In this exercise we look for the pressure at which Si2Ge (Imma) has a change in volume per atom of -4.15 %, within 0.30 %. The calculations are done with PET-OMat-S in UPET. In this exercise the calculations can be carried out only at the settings 1.5, 3, 4.5 and 6 GPa, so the answer must be chosen from among these values.

A first calculation at 6 GPa yields -6.53 %. The value from the first run, made at an extreme setting, is too low. Because no setting lies further out on that side, the search must turn toward the others, and the next run, with 4.5 GPa, gives -5.09 %.

If the last two results are joined by a straight line, the target falls at about 3.5 GPa. We calculate at 3 GPa, the available setting nearest to it, and get -3.55 %. Both neighbouring settings, 3 GPa and 4.5 GPa, miss the target of -4.15 %, one from each side, and neither comes within the tolerance. We therefore take the closer, 3 GPa, with -3.55 %. A linear estimate between the two results suggests that the target would be met at about 3.6 GPa, a setting not among those available.